Finding a crystal with a given refractive index among crystals of three elements

Which of 8 crystals of three elements has a refractive index of 2.33, within 0.03? To find out, we calculate the refractive index with PBE in VASP 6.6.1 for one candidate after another. Earlier calculations give the band gap for every candidate, as shown in the following table.

| candidate | band gap (eV) |
|---|---|
| Zn3CdF8 (Pm-3m) | 2.991 |
| ZnSiCl6 (R-3) | 2.214 |
| YClO (P4/nmm) | 5.125 |
| HfSnO4 (F-43m) | 3.672 |
| YPO4 (I4_1/amd) | 5.884 |
| SrMg2N2 (P-3m1) | 1.700 |
| Li2PdS2 (Immm) | 0.595 |
| ScTaO4 (I-4m2) | 2.709 |

The choice is guided by what earlier results show for crystals of three elements: where the band gap is larger, the refractive index is mostly lower.

First we calculate HfSnO4, which gives 1.51. Too low. Moving to a smaller band gap, the search takes Li2PdS2, at 0.595 eV, which returns 2.75. A straight line through the two latest results meets the target at a band gap of about 1.637 eV, so the next candidate is SrMg2N2, at 1.700 eV. It yields 2.48. From a linear estimate based on the last two results, the target should lie at a band gap of roughly 2.314 eV. We take ZnSiCl6, whose band gap of 2.214 eV is nearest, and get 2.04. No candidate was found. Going by the results collected and the rule used to choose candidates, a crystal that meets the target would have a band gap between 1.700 eV and 2.214 eV. None of the candidates still untried falls there. The best result, 2.48, belongs to SrMg2N2.